At which biaxial strain in the (001) plane does ZrTiSn2S8 (C2/m) attain a density of 4.07 g/cm³ (tolerance 0.01 g/cm³)? This is addressed with PET-OMAD-S calculations performed in UPET. Calculations are available only at the following settings: -3.6, -2.4, -1.2 and 0 %.

The search starts at 0 %, giving 3.98 g/cm³.

The current value is too low. Since stretching a crystal usually lowers its density, the next run uses −2.4 % and gives 4.14 g/cm³.

The linear estimate is −1.4 %. The nearest setting, −1.2 %, is calculated next and gives 4.06 g/cm³.

This meets the target of 4.07 g/cm³ within tolerance, and the search stops.